## Zn3CdS4 (P3m1): finding the strain along [1-100] under uniaxial stress that gives a chosen uniaxial stress

At what strain along [1-100] under uniaxial stress does the uniaxial stress of Zn3CdS4 (P3m1) reach −1.9 GPa, within 0.2 GPa? Calculations with Stillinger-Weber in LAMMPS 22 Jul 2025 answer this question. The available runs are limited to -2.4, -1.2, +1.2 and +2.4 %.

Starting at −1.2 %, we obtain −1.0 GPa. The current value is too high. Since more stretching needs more tensile stress, the setting should move accordingly. The next run uses −2.4 %. Its value is −1.9 GPa. The tolerance is satisfied. The search therefore ends.